### Screening of crystals that contain zirconium for a target formation energy

Among 11 crystals that contain zirconium, the one with a formation energy of -1.874 eV/atom, within 0.070 eV/atom, is sought. The formation energy is calculated for one candidate at a time with r2SCAN in VASP 6.6.1. The candidates are listed below together with their mean atomic masses, which are known in advance.

| candidate | structure | mean atomic mass (u) |
|---|---|---|
| ZrHf3Si2C2 | Pm | 88.36 |
| ZrHfSnSe6 | P3m1 | 95.81 |
| ZrHfTiRuN4 | Pm | 59.33 |
| Zr3Ta2Si3 | P6_3/mcm | 89.98 |
| Zr2Ti3N5 | I4/mmm | 39.61 |
| ZrTiGe2O6 | Fm-3m | 38.03 |
| ZrHf3In4N8 | I4mm | 74.88 |
| ZrPtSn | half-Heusler | 135.00 |
| ZrHf2PC | R3m | 98.24 |
| Zr2Si3O10 | Imm2 | 28.45 |
| ZrAlWC | P-3m1 | 78.51 |

For crystals that contain zirconium, a higher mean atomic mass has been found in earlier results to go mostly with a higher formation energy, and the selection was guided accordingly.

The first candidate is ZrHf3In4N8, for which a formation energy of -0.891 eV/atom is obtained.

This result is too high, so a crystal with a lower mean atomic mass is taken next: ZrTiGe2O6, with a mean atomic mass of 38.03 u. It gives -2.172 eV/atom.

From a linear estimate, a mean atomic mass of about 46.60 u is expected to give the target. The calculation is therefore performed for Zr2Ti3N5 (39.61 u), the closest remaining candidate, giving -1.915 eV/atom.

As this value lies within the tolerance of the target, the search among the crystals was concluded with this candidate.